Control of the density of FeSe (NiAs type) by biaxial strain in the (0001) plane

We determine, with PBE in VASP, the biaxial strain in the (0001) plane at which FeSe (NiAs type) attains a density of 7.179 g/cm³ to within 0.010 g/cm³. Calculations are available only at -1.5, -0.75, 0, +0.75 and +1.5 %.

The run at 0 % returns 7.032 g/cm³. Because stretching a crystal usually lowers its density, a value that is too low points to -1.5 %. It gives 7.175 g/cm³. This is within tolerance, and the search ends.